At which share of Te replaced by S does the lattice parameter a of Sc3BiTe4Se2 (single layer) reach 4.0884 Å, within 0.0100 Å? MACE-MPA-0 calculations in MACE are used to find out. The accessible settings are limited to 0, 25, 50, 75 and 100 %.

We start at 75 % and obtain 3.9276 Å. With the value too low and only one point so far, the next calculation is placed at 50 %, which yields 3.9942 Å. A straight line through the last two results puts the target near 15 %. We run the nearest available setting, 25 %, and get 4.0329 Å. The last step helped but fell short. The run at 0 %, further along, gives 4.0929 Å. With the result this close to 4.0884 Å, within the tolerance, no further runs are needed. The search took four runs.

For reference, the full sequence of runs is tabulated below.

| share replaced (%) | a (Å) |
|---|---|
| 75 | 3.9276 |
| 50 | 3.9942 |
| 25 | 4.0329 |
| 0 | 4.0929 |